This entry searches 10 crystals of two elements for one with a basal-plane thermal expansion coefficient at 300 K of 10.78 ×10⁻⁶/K, within 0.20 ×10⁻⁶/K. Each candidate is calculated in turn with PBEsol in VASP. The bulk modulus of each candidate comes from earlier calculations and is collected in the following table.

| candidate | bulk modulus (GPa) |
|---|---|
| AgPt (P-3m1) | 193 |
| La2O3 (P-3m1) | 124 |
| TaGa2 (P6/mmm) | 149 |
| WSi2 (I4/mmm) | 233 |
| NbIr (P4/mmm) | 284 |
| MoSi2 (I4/mmm) | 220 |
| VB2 (P6/mmm) | 299 |
| MoSi2 (P6_222) | 222 |
| Al4C3 (R-3m) | 166 |
| Y2O3 (P-3m1) | 151 |

In earlier results for crystals of two elements, the ones with a higher bulk modulus mostly had a smaller basal-plane thermal expansion coefficient at 300 K. This serves as a guide for the search.

First up is NbIr, with a result of 7.34 ×10⁻⁶/K. Since the result is below the target, a crystal with a lower bulk modulus comes next. AgPt, at 193 GPa, gives 10.77 ×10⁻⁶/K. This crystal is within the tolerance, and the search is complete.